**Steering the lattice parameter a of CdTe (wurtzite) with the share of Te replaced by Ge**

This search looks for the share of Te replaced by Ge that gives CdTe (wurtzite) a lattice parameter a of 4.636 Å, within 0.007 Å. Each run is a calculation with r2SCAN in the unnamed code. The calculations could be run only at 0, 5.56, 12.5 and 25 %.

A first run at 12.5 % returns 4.563 Å. The value is too low. One run cannot tell us the direction, so we try 25 % next. The result is 4.498 Å.

The last step went the wrong way. So the next run is at 5.56 %, on the other side. It gives 4.586 Å. The value moved toward the target but did not reach it. The next run, at 0 %, goes further. It gives 4.632 Å. That does it. The run at 0 % gives 4.632 Å, and the target is reached after four runs.